Determination of the thickness of a film with (111) faces at which Al3Rh (Cu3Au type) attains a specified surface energy

Which thickness of a film with (111) faces gives Al3Rh (Cu3Au type) a surface energy of 1.02 J/m², to a tolerance of 0.01 J/m²? Runs with PBEsol in VASP 6.6.1 settle the question. Results can be obtained at 4.4, 8.9, 13.3 and 17.7 Å and at no other setting.

Starting at 13.3 Å, one obtains 0.77 J/m². The value falls short of the target. As one run does not reveal the direction, 8.9 Å is tried next, giving 0.84 J/m².

The last step went the right way but not far enough, so the next run is at 4.4 Å, further on. It gives 1.02 J/m². The result meets the target within the tolerance, and the search stops here, after three runs.